Question: at what pressure is the volume per atom of CdTe (zinc blende) equal to 34.2 Å³, within 0.1 Å³? Method: r2SCAN calculations with GPAW. The choice is limited to 0, 1, 2 and 4 GPa, the only settings at which runs can be made.

Start with 0 GPa: the result is 35.0 Å³.
Because pressure lowers the volume per atom, a value that is too high points to 1 GPa. That run gives 34.2 Å³.
That is close enough to the target of 34.2 Å³, and we are done after two runs.